Using the unnamed code with PBE+D3(BJ), we looked for the pressure at which ZrTiSe4 (P-4m2) attains a lattice parameter a of 4.474 Å, accepting results within 0.002 Å. Runs are available at 0, 0.5, 1 and 2 GPa and at no other settings.

Our first calculation was done at 0 GPa. It yields 4.505 Å.

The value so far is too high. Since pressure usually shortens the lattice parameters, the next run moved to 1 GPa, which gave 4.490 Å.

The linear estimate based on the last two runs is about 2.07 GPa. Running at 2 GPa, the nearest setting on offer, gives 4.474 Å.

This meets the target of 4.474 Å within the tolerance, which concludes the search.